The target is a change in volume per atom of -4.8 % for Ba2TiNbO6 (P4/mmm), within 0.2 %. I varied the pressure and calculated each setting with PBEsol in the unnamed code. At the moment the only settings I can compute are 2.5, 5, 7.5 and 10 GPa.

Starting at 7.5 GPa, I got -3.7 %.

The value is above the target. With a single run the direction is unclear, so I tried 10 GPa. That gives -4.8 %. That result meets the target within the tolerance. No further runs are needed.